Which of 11 crystals of space group C2 has a band gap of 3.50 eV, within 0.20 eV? The band gap is calculated for one candidate at a time with PBEsol in GPAW 26.7.0. Listed below is the mean nearest-neighbour distance for each candidate, as found in earlier calculations.

```
candidate     mean nearest-neighbour distance (Å)
AlCuAs2P2                                   2.330
CsRbPdBr3Cl3                                2.657
Cu6HS2Cl                                    1.945
Al3GaFe2                                    2.492
Mo3Si4Ge2                                   2.567
LiAgP2Se6                                   2.317
HfSi2GeO8                                   1.673
SiGe3Sn2N8                                  1.845
HfSi3O8                                     1.657
SiGeSn2O8                                   1.750
Si2GeSnO8                                   1.677
```

For crystals of space group C2, earlier results point to a trend: a larger mean nearest-neighbour distance mostly comes with a smaller band gap. The choice of candidates follows it.

Starting with HfSi2GeO8, the calculation gives 4.40 eV.

For SiGe3Sn2N8, chosen for its larger mean nearest-neighbour distance of 1.845 Å after a result that was too high, the calculation gives 1.28 eV.

From a linear estimate through the last two results, the target lies near a mean nearest-neighbour distance of 1.723 Å. The closest remaining candidate is SiGeSn2O8, at 1.750 Å, which gives 2.65 eV.

A straight line through the last two results puts the target at a mean nearest-neighbour distance of about 1.691 Å. Of the candidates left, Si2GeSnO8 comes nearest (1.677 Å), and it gives 3.40 eV.

This is the crystal that was looked for, and the search ends here.